## Search over biaxial strain in its plane for the minimum direct gap of P (single layer)

At which biaxial strain in its plane does P (single layer) have a minimum direct gap of 1.01 eV, within 0.01 eV? To be answered by revPBE calculations in GPAW. Runs are available only at -1.6, -0.8, 0, +0.8 and +1.6 %.

The first calculation, at -1.6 %, gives 0.87 eV. Result of the first run is below the target. That run already sat at the limit of the range, so the search can only move one way. 0 % gives 1.01 eV. This is within the tolerance around the target of 1.01 eV, so the search ends here after two runs.